The question here is at which pressure the lattice parameter a of Ti4Co7Ge6 (Im-3m) reaches 7.6355 Å, within 0.0060 Å. Calculations with MACE-MPA-0 in MACE answer it. Keep in mind that we can only run the calculations at 0, 2, 4, 6 and 8 GPa, so the answer has to be one of those settings.

I started at 0 GPa, which gives 7.6647 Å. The current result is too high, and pressure usually shortens the lattice parameters. Putting those two together, the next setting to try was 2 GPa. It gave 7.6344 Å. This result is within the tolerance, which ends the search. By interpolation between the runs, the setting for exactly 7.6355 Å is about 1.93 GPa.